# Screening crystals of three elements for minimum direct gap

Exercise: which of 10 crystals of three elements has a minimum direct gap of 6.854 eV, within 0.100 eV? The minimum direct gap is calculated one candidate at a time with PBEsol0 in VASP 6.6.1. Structural relaxation was carried out separately, with PBEsol, prior to these calculations.

Each candidate's mean atomic mass, known in advance, is given below.

| candidate | structure | mean atomic mass (u) |
|---|---|---|
| Rb2MoO4 | C2/m | 47 |
| SiGeSn2 | R3m | 85 |
| HfGeO4 | Cmmm | 53 |
| Pb2TeSe | P3m1 | 155 |
| Ga4InSb5 | I-4 | 100 |
| ZnCdSe2 | P-4m2 | 84 |
| TiZnI6 | R-3 | 109 |
| PbTiO3 | cubic perovskite | 61 |
| CrIn2O6 | P-31m | 42 |
| Rb2Pd3Se4 | Fddd | 90 |

The choice is guided by a trend seen in earlier results for crystals of three elements: a higher mean atomic mass mostly comes with a smaller minimum direct gap.

1. For Rb2Pd3Se4, the first candidate, the calculation gives 2.645 eV.
2. This is too low, so a crystal with a lower mean atomic mass is tried next: Rb2MoO4, whose mean atomic mass is 47 u. It gives 6.811 eV.

This crystal is the one sought, and the search ends.